For NbWSe4 (P-6m2), the strain along [1-100] under uniaxial stress is sought that brings the density to 7.534 g/cm³, within 0.009 g/cm³, using rVV10 calculations in the unnamed plane-wave code. Only the settings -4.5, -3, -1.5 and 0 % can be computed.

At 0 %, the first run yields 7.411 g/cm³. So far the result is too low. Because stretching a crystal usually lowers its density, the search moves to -3 %. The result there is 7.534 g/cm³. The value falls within the tolerance, and no further runs are needed.